The aim here is to find the strain along [100] under uniaxial stress at which the uniaxial stress of Mn3Ni3Sn2 (Pm) reaches -3.8 GPa, within 0.3 GPa. Calculations with MACE-MPA-0 in MACE 0.3.16 provide the answer. Because runs can only be performed at -2.4, -1.2, +1.2 and +2.4 %, the question comes down to choosing among these settings.

The first run, at +2.4 %, gives 2.5 GPa.

It is known that more stretching needs more tensile stress. Since the value found so far is too high, the search shifts accordingly to -1.2 %, where the result is -1.7 GPa.

Fitting a straight line to the last two points puts the target near -3.0 %. At -2.4 %, the nearest setting available, the result is -3.7 GPa.

This is within the tolerance of the target value, so no further runs are needed.